Among 11 films with (11-20) faces, the search is for a crystal with an ionisation energy of 5.77 eV, allowing 0.08 eV. Each candidate's ionisation energy is computed in turn with PBEsol in GPAW 26.7.0.

The following table gives the band gap for every candidate, taken from earlier calculations.

| candidate | crystal structure | film | band gap (eV) |
|---|---|---|---|
| GeSn(11-20) | P3m1 | 6.5 Å, H-capped | 0.9 |
| CdHg2Se3(11-20) | P3m1 | 4.3 Å | 1.4 |
| NaBiS2(11-20) | R-3m | 12.0 Å | 1.6 |
| Cd2PI(11-20) | R3m | 4.3 Å | 2.2 |
| Ge2TeSe(11-20) | R3m | 4.1 Å | 0.5 |
| MgZnTe2(11-20) | R3m | 4.4 Å | 2.6 |
| Mg4TeSeS2(11-20) | P3m1 | 8.4 Å | 2.5 |
| Cd3TeSeS(11-20) | P3m1 | 6.5 Å | 1.5 |
| YAlN2(11-20) | R-3m | 9.6 Å | 1.4 |
| SrAl2Si2(11-20) | – | 8 Å, Sr at the surface | 0.4 |
| AlCuTe2(11-20) | P3m1 | 8.5 Å | 1.0 |

For films with (11-20) faces, earlier work suggests a general tendency: where the band gap is larger, the ionisation energy is mostly higher as well. The search makes use of this.

Beginning with NaBiS2(11-20), the ionisation energy is found to be 4.79 eV. With the value below the target, Mg4TeSeS2(11-20) is chosen for its larger band gap of 2.5 eV. Its result is 5.81 eV. Mg4TeSeS2(11-20) meets the target with 5.81 eV, after two runs.